At which pressure does the density of FeAs2 (Pnnm) reach 7.97 g/cm³, within 0.04 g/cm³? We answer this with PBEsol calculations in VASP 6.6.1. We can run the calculation only at 0, 5, 10 and 20 GPa.

We start the search at 0 GPa, which gives 7.74 g/cm³.

So far the value is too low. Given that pressure raises the density, the search turns to 10 GPa, where the calculation yields 8.18 g/cm³.

From a linear estimate through the last two points, the target lies at about 5.2 GPa. At 5 GPa, the closest available setting, the calculation gives 7.97 g/cm³.

This lies within the tolerance, and the search ends after three runs.